# Tuning the minimum direct gap of Na2Si2Se5 (Cmcm) by biaxial strain in the (100) plane

The question is at which biaxial strain in the (100) plane the minimum direct gap of Na2Si2Se5 (Cmcm) reaches 2.310 eV, within 0.007 eV. Calculations with LDA in CP2K 2026.2 answer it. The structures used here come from an earlier relaxation with PBEsol. The permitted settings are -2.25, -1.5, -0.75 and 0 %. Runs at other settings are not possible.

A first calculation at 0 % yields 2.345 eV.

The first setting tried was the outermost one available. The value it produced was too high. Only one direction is left open. The next run uses -0.75 % and returns 2.309 eV. This is close enough to the target. No further runs are needed.